The question here is at which biaxial strain in the (0001) plane the density of Ti2CS (P6_3/mmc) reaches 4.693 g/cm³, within 0.010 g/cm³. I answered it with PBEsol calculations in the unnamed plane-wave code. I should say that runs are possible at -2, -1, 0, +1 and +2 % and at nothing in between.

The first setting tried was +2 %, and it gave 4.669 g/cm³. The value so far is too low. Since stretching a crystal usually lowers its density, the next setting belongs on the side that corrects this, so I tried 0 %, which gives 4.802 g/cm³. The target is between what 0 % and +2 % gave, so I chose +1 % in between. That gave 4.735 g/cm³. The search ends without a setting that meets the tolerance. The target of 4.693 g/cm³ falls between the results for +1 % and +2 %, which are neighbours among the available settings, yet neither is close enough. The nearer one is +2 %, with 4.669 g/cm³, and a straight line between the two results reaches the target at about +1.6 %.